The task is to find, among 8 sheets that contain molybdenum, a crystal with an ionisation energy of 4.891 eV, within 0.040 eV. Candidates are calculated one at a time with r2SCAN+rVV10 in VASP 6.6.1. Structural relaxation preceded these calculations and was carried out with PBE+D3(BJ).

Values of band gap for all candidates are available from previous calculations:

| candidate | form | band gap (eV) |
|---|---|---|
| WMoO4 | single layer | 1.252 |
| MoSe2 | parallel, Se over Se | 1.508 |
| WMoS4 | single layer | 1.925 |
| MoTe2 | turned 180°, Te over Mo | 0.937 |
| MoSeS | single layer | 1.783 |
| MoS2 | turned 180°, S over S | 1.656 |
| Mo2Se3S | 2 layers | 1.105 |
| WMoSe4 | single layer | 1.647 |

As a guide, earlier data on sheets that contain molybdenum show that the ionisation energy is mostly higher for those whose band gap is larger.

Candidate 1 is MoS2, and the result is 5.884 eV. Too high. Moving to a smaller band gap, the next candidate is Mo2Se3S (1.105 eV), with a result of 5.066 eV. Linear estimation from the last two results places the target near a band gap of 0.987 eV. The closest remaining candidate is MoTe2, at 0.937 eV, which gives 4.878 eV. This lies inside the tolerance, which identifies this crystal as the one sought.